Using VASP 6.6.1 with PBE+D3(BJ), I searched for the biaxial strain in the (0001) plane at which the band gap of In2S3 (P-3m1) comes to 0.501 eV, within 0.009 eV. The settings we could run are -2, -1, 0, +1 and +2 %. Nothing in between was computed.

Run 1 at -1 % comes out at 0.554 eV. The value is above the target, but one run says nothing about the slope. A second run at +1 % gives 0.478 eV.

Drawing a straight line through the last two results puts the target near +0.4 %. I ran the nearest setting, 0 %, and got 0.522 eV. The target of 0.501 eV lies between the results for 0 % and +1 %, which are neighbouring settings, but neither result is within the tolerance. The closest is 0 %, with 0.522 eV. A straight line between the two results reaches the target at about +0.5 %.